**Fermi velocity of TiAlCu2 (Heusler) as a function of pressure**

The target is a Fermi velocity of 5.506 ×10⁵ m/s for TiAlCu2 (Heusler), to within 0.010 ×10⁵ m/s. The setting varied is pressure, and each run uses r2SCAN in GPAW. Runs exist for 0, 4, 8 and 16 GPa only.

The search begins at 0 GPa, with a result of 5.211 ×10⁵ m/s. Too low a value at the very first setting, which lies at one end of the range, leaves settings on one side only. Of these, 4 GPa is tried next and gives 5.296 ×10⁵ m/s. A straight line through the last two runs reaches the target at about 13.9 GPa. The nearest available setting is 16 GPa, which gives 5.500 ×10⁵ m/s. Here the result is close enough to 5.506 ×10⁵ m/s to fall within the tolerance, which ends the search.